ZrHfSe4 (C2/m): finding the biaxial strain in the (100) plane that gives a chosen mean nearest-neighbour distance

The aim here is to find the biaxial strain in the (100) plane that gives ZrHfSe4 (C2/m) a mean nearest-neighbour distance of 2.675 Å, within 0.001 Å. I ran the calculations with PET-OMat-S+D3(BJ) in UPET. The settings are limited to 0, +0.5, +1 and +1.5 %, so any run has to use one of them.

The search began at 0 %, with a result of 2.671 Å. At this point the result was too low. It is known that stretching a crystal usually moves its atoms apart, and that told me which side to search on. The next setting was +1 %, with a result of 2.678 Å. Following a straight line through the last two runs leads to about +0.57 %. The nearest available setting, +0.5 %, gave 2.675 Å. Since this lies within the tolerance, no further runs were needed. The search took three runs in total.